We want the strain along [100] under uniaxial stress at which Sn2SeS (P4/mmm) has a transverse strain of 0.24 %, to within 0.06 %. The runs use WC in SIESTA 5.4.2. The available settings are -1.6, -0.8, +0.8 and +1.6 %. There are no runs at any other setting.

The first run is at −1.6 % and gives 0.58 %. We know that a crystal that is stretched in one direction usually shrinks across it. With the current value too high, that points to −0.8 %, and the run there gives 0.26 %. This lies within the tolerance of the target, and the search is done.